## Searching crystals of two elements for a given longitudinal speed of sound

Among 15 crystals of two elements, one is wanted with a longitudinal speed of sound of 6.09 km/s, give or take 0.20 km/s. The longitudinal speed of sound comes from WC calculations in SIESTA 5.4.2, run for one candidate at a time.

For each candidate, the volume per atom is known from earlier calculations:

| candidate | structure | volume per atom (Å³) |
|---|---|---|
| AlGa2 | fluorite | 19.61 |
| Al2Pt | antifluorite | 17.50 |
| TiAl | P4/mmm | 15.93 |
| Zn2Ge | antifluorite | 17.50 |
| ZrAs | rock salt | 19.91 |
| ZnO | zinc blende | 11.82 |
| PdPt3 | Cu3Au type | 14.94 |
| LiH | rock salt | 8.03 |
| CdTe | zinc blende | 34.40 |
| AlSb | wurtzite | 29.64 |
| YN | rock salt | 14.39 |
| Zn3Au | P-6m2 | 14.79 |
| NiO | rock salt | 8.87 |
| Li2Zn | P6/mmm | 14.47 |
| Ag3Au | Cu3Au type | 16.77 |

The choice here is guided by earlier results for crystals of two elements, where a larger volume per atom has mostly come with a lower longitudinal speed of sound.

The first candidate is Zn2Ge, and its longitudinal speed of sound comes out as 3.86 km/s. That is below the target. Next comes NiO, with a smaller volume per atom of 8.87 Å³, and it gives 6.18 km/s. That matches 6.09 km/s within the tolerance, so this crystal is the one sought, found after two runs.